**Finding the biaxial strain in the (001) plane that gives RuAs2 (Pnnm) a chosen effective electron mass**

We want the biaxial strain in the (001) plane at which RuAs2 (Pnnm) has an effective electron mass of 0.780 mₑ. A deviation of up to 0.005 mₑ is acceptable. The calculations use PBE in CP2K. Only the settings 0, +1, +2 and +3 % are open to us.

The search starts at +3 %, which gives 0.708 mₑ. The search starts at the edge of the range of settings. That first value is already too low. So every remaining candidate lies on one side. Next comes +2 %. The result is 0.734 mₑ. Fitting a straight line to the last two runs gives about +0.2 %. So the next run is at 0 %. It gives 0.818 mₑ. A linear estimate from the last two runs points to about +0.9 %. The closest setting we can use is +1 %. The result there is 0.783 mₑ. That result is close enough to the target of 0.780 mₑ. The search stops here.